Finding the biaxial strain in the (0001) plane at which Si (P6_3/mmc) reaches a target band gap

The task is to tune the biaxial strain in the (0001) plane for Si (P6_3/mmc) until its band gap is 0.928 eV, give or take 0.010 eV. Each run is a G0W0@LDA calculation in ABINIT. The structures used here come from an earlier relaxation with PBEsol. Only 0, +1.5, +3 and +4.5 % can be used as settings.

First run: 0 %. Result: 1.006 eV.

The first run used the setting at one end of the range, and its value came out too high. Only settings on one side remain, so +3 % is next. It gives 0.930 eV.

This meets the target of 0.928 eV. The search took two runs.